### Screening crystals of space group R-3 for a target maximum atomic spin moment

The question is which of 10 crystals of space group R-3 has a maximum atomic spin moment of 1.722 μB, within 0.070 μB. I answer it by calculating the candidates one after another with PBEsol in SIESTA.

For each candidate, the volume per atom from earlier calculations is listed below.

| candidate | volume per atom (Å³) |
|---|---|
| MgFeO3 | 9.48 |
| FeCu5Sn6 | 18.16 |
| Ba2LaRuO6 | 15.44 |
| CoNiO3 | 8.63 |
| VOF | 10.61 |
| Ti3MnS6 | 16.54 |
| Ti3VS6 | 16.67 |
| Cr2Se3 | 19.70 |
| CaY2CrO6 | 12.41 |
| NiF3 | 10.46 |

For crystals of space group R-3, the maximum atomic spin moment is mostly larger where the volume per atom is larger, according to earlier results. This guided my choice. Starting with Ba2LaRuO6, I get 1.814 μB for the maximum atomic spin moment. The value is above the target. I therefore chose CaY2CrO6, with its smaller volume per atom of 12.41 Å³, and got 1.825 μB. The rule of thumb failed for CaY2CrO6, whose result moved away from the target. The volume per atom alone does not settle it, so the search continues. Since the result is too high, I moved to VOF, whose volume per atom is smaller at 10.61 Å³. The result is 1.895 μB. The result for VOF moved away from the target, against the rule of thumb, so the volume per atom is not all that counts. I continue the search. Since the result is too high, I moved to MgFeO3, whose volume per atom is smaller at 9.48 Å³. The result is 1.724 μB. I therefore ended the search here, since this is the crystal I set out to find.